Among 10 crystals of two elements, we look for one with a minimum direct gap of 5.90 eV, to within 0.10 eV. Calculations use r2SCAN+rVV10+SOC in the unnamed plane-wave code, one candidate per run. The mean atomic masses of all candidates are available beforehand and listed here:

| candidate | structure | mean atomic mass (u) |
|---|---|---|
| SrCl2 | fluorite | 52.84 |
| Ta2O5 | C2/c | 63.13 |
| PbSe | Cmcm | 143.09 |
| MoTe2 | P6_3/mmc | 117.05 |
| InTe | P6_3/mmc | 121.21 |
| InS | P6_3/mmc | 73.44 |
| CBr4 | C2/c | 66.33 |
| InSe | P6_3/mmc | 96.90 |
| WS2 | P6_3/mmc | 82.65 |
| WO2 | P6_3/mmc | 71.95 |

Among crystals of two elements, a higher mean atomic mass has mostly gone with a smaller minimum direct gap in earlier results, and this guides which candidate we try.

For InTe, the first crystal calculated, the minimum direct gap is 0.72 eV. The result is below the target, which points to a crystal with a lower mean atomic mass. For SrCl2, with a mean atomic mass of 52.84 u, the value obtained is 5.88 eV. That matches the target within the tolerance. This crystal is the one we were looking for.